Candidates from single layers with a required ionisation energy

Which of 12 single layers has an ionisation energy of 6.2 eV, within 0.1 eV? To find out, we calculate the ionisation energy of one candidate after another with rSCAN in VASP 6.6.1. Structural relaxation had been done separately, with PBE+D3(BJ), prior to the calculations reported here. The table below gives the band gap of the candidates, as obtained in earlier calculations.

| candidate | band gap (eV) |
|---|---|
| MnBi2Te4 | 1.0 |
| WS2 | 2.0 |
| TiPbBr6 | 1.7 |
| SnS2 | 1.9 |
| Bi2Te2Se | 1.2 |
| Zr2Hf3S10 | 1.4 |
| CuTeBr | 0.9 |
| HfSe2 | 0.8 |
| BiBr3 | 3.3 |
| Bi2Te3 | 1.4 |
| Sb2Se3 | 1.0 |
| Sb2Te3 | 1.0 |

Earlier results for single layers show that those with a larger band gap mostly have a higher ionisation energy. This guides the choice of the next candidate.

Starting with MnBi2Te4, we obtain an ionisation energy of 5.0 eV.

The result lies below the target. We therefore move to a larger band gap and calculate WS2 (2.0 eV), which yields 5.9 eV.

To bring the value up, we go to a larger band gap. The candidate BiBr3, at 3.3 eV, gives 7.5 eV.

Taken together, the results and the search rule indicate that the wanted crystal should have a band gap in the range from 2.0 eV to 3.3 eV. None of the untried candidates has a band gap in this range, so the search stops here. Of all crystals computed, WS2 came closest, with 5.9 eV.